Calculations with r2SCAN in VASP are used to locate the share of In replaced by Al at which the mean nearest-neighbour distance of GaIn3Te3Se (Immm) reaches 2.843 Å to within 0.008 Å. Runs are limited to 0, 33.3, 66.7 and 100 %, and no intermediate settings are available.

At 0 %, the starting point, the result is 2.947 Å.

At the extreme setting used first, the value was too high. Settings on one side are therefore the only ones left, and 66.7 % was tried next. It gave 2.842 Å. With this, the target of 2.843 Å is met within the tolerance, and the search stops here.